Here is how I searched 10 films that contain zinc for a band gap of 1.79 eV, within 0.10 eV. The runs used PBEsol in VASP 6.6.1, one candidate at a time.

Earlier calculations give the mean nearest-neighbour distance for each candidate:

```
candidate        crystal structure    film  mean nearest-neighbour distance (Å)
Mg2Zn3Te5(100)                Imm2   6.6 Å                                 2.63
Zr4ZnPt(100)                  C2/m  10.9 Å                                 2.77
MgZn2CdS4(010)                  Cm   5.9 Å                                 2.32
ZnBe3O4(110)                  Amm2   6.4 Å                                 1.60
MgZnHgS3(11-20)               P3m1   6.0 Å                                 2.35
ZnSiP2(11-20)                 P3m1   7.5 Å                                 2.22
MgZn3O4(11-20)                P3m1   4.9 Å                                 1.90
Zn4TeS3(11-20)                P3m1   5.9 Å                                 2.31
LiZn(111)                    Fd-3m  10.5 Å                                 2.56
ZnS(110)               zinc blende   7.6 Å                                 2.27
```

Earlier results help here. For films that contain zinc, those with a larger mean nearest-neighbour distance mostly show a smaller band gap. So the mean nearest-neighbour distance guides the search.

First up was ZnSiP2(11-20). The result was 0.48 eV. The result was below the target. So I went to a smaller mean nearest-neighbour distance and chose MgZn3O4(11-20) (1.90 Å). That gave 1.88 eV. That matches 1.79 eV within the tolerance. This is the one. It took two runs.